Screening crystals of 5 elements for a target band gap

The task is to pick out, among 12 crystals of 5 elements, one with a band gap of 3.8 eV, within 0.2 eV. Each candidate is calculated in turn with HSE06 in VASP. The crystal structures used here had previously been brought to equilibrium with PBEsol. The table below lists the mean atomic mass of each candidate, which is already known.

<table>
<tr><th>candidate</th><th>structure</th><th>mean atomic mass (u)</th></tr>
<tr><td>BaSrZrTiO6</td><td>F-43m</td><td>46.00</td></tr>
<tr><td>Sr2Ca2AsPBr2</td><td>I4/mmm</td><td>65.14</td></tr>
<tr><td>Cs2InAgBrCl5</td><td>I4mm</td><td>74.57</td></tr>
<tr><td>NbVWMoO10</td><td>Pmm2</td><td>41.69</td></tr>
<tr><td>BaSrScBiO6</td><td>R3</td><td>57.49</td></tr>
<tr><td>Zn2Cd2Te2SeS</td><td>Amm2</td><td>90.23</td></tr>
<tr><td>K2Li8NbSbO10</td><td>P1</td><td>23.11</td></tr>
<tr><td>CdCu4HgSn2Te8</td><td>Amm2</td><td>114.09</td></tr>
<tr><td>LuYScAlO6</td><td>R3</td><td>43.18</td></tr>
<tr><td>RbLiTaNbO6</td><td>R3m</td><td>46.23</td></tr>
<tr><td>KBe2BO3F2</td><td>R32</td><td>17.10</td></tr>
<tr><td>SiGe2CN4O2</td><td>P1</td><td>27.34</td></tr>
</table>

In earlier calculations on crystals of 5 elements, a higher mean atomic mass has mostly been accompanied by a smaller band gap, which gives the search a sensible direction.

To start with, CdCu4HgSn2Te8 is calculated and gives 0.4 eV. Being too low, the result points towards a lower mean atomic mass, so Cs2InAgBrCl5 is tried next. Its mean atomic mass is 74.57 u, and it yields 2.0 eV. On a linear estimate from the last two results, the target lies at a mean atomic mass near 30.11 u. SiGe2CN4O2, with 27.34 u, is the closest of the remaining crystals and gives 5.2 eV. Following a straight line through the last two points leads to a mean atomic mass of about 48.00 u. The best match left is RbLiTaNbO6, with 46.23 u, and the calculation returns 4.0 eV. This result is close enough to the target of 3.8 eV, which makes this crystal the one sought.